The aim is to find the pressure at which the band gap of ZnO (rock salt) equals 1.857 eV to within 0.010 eV. I use r2SCAN calculations carried out with Quantum ESPRESSO. For the crystal structures, I relied on a prior relaxation performed with PBEsol. The settings available to me were 0, 3, 6 and 12 GPa, and I have no results in between.

I start at 0 GPa and obtain 1.570 eV.
I began at an extreme of the setting range and obtained a value below the target. That left settings on one side only, and I continued with 6 GPa, which yielded 1.723 eV.
A linear estimate from the last two points gives about 11.3 GPa. I therefore run at 12 GPa, the nearest available setting, and get 1.863 eV.
This matches the target of 1.857 eV within the tolerance, so I stopped the search after three runs.